## Strain along a shortest lattice vector under uniaxial stress as a route to a target minimum direct gap in WMo3S8 (single layer)

Calculations with HSE06@PBE in GPAW 26.7.0 are used to find at which strain along a shortest lattice vector under uniaxial stress the minimum direct gap of WMo3S8 (single layer) comes to 2.026 eV, within 0.010 eV. Prior to the calculations, r2SCAN was used to relax the crystal structures. Runs could be performed at 0, +1.5, +3 and +4.5 % and at no other settings.

At +4.5 %, the first run yields 1.998 eV.

With the first run placed at the extreme end of the range and its result too low, the search could only move in one direction. +1.5 % was therefore tried next, giving 2.142 eV.

The target lies between the results at +1.5 % and +4.5 %, so the next run is at +3 %, between the two. It gives 2.069 eV.

For the neighbouring settings +3 % and +4.5 %, the results fall on either side of 2.026 eV and both lie outside the tolerance. +4.5 % is the closer, with 1.998 eV. A straight line between the two results meets the target at about +3.9 %.